Our goal here is a lattice parameter a of 3.785 Å for ZrTe (WC type), within 0.001 Å. We vary the share of Zr replaced by Ti and calculate each setting with PBE in VASP. The runs are limited to 0, 5.56, 12.5 and 25 %, and nothing in between.

Running first at 25 %, we get 3.772 Å. Starting at an end of the range, we get a value that is too low. That leaves one direction to search in. 5.56 % comes next and gives 3.789 Å.

The linear estimate from the last two runs puts the target at about 10.1 %. So we go to 12.5 %, the nearest setting we have, which gives 3.785 Å. We are within the tolerance now, so we can stop. In total it takes three runs.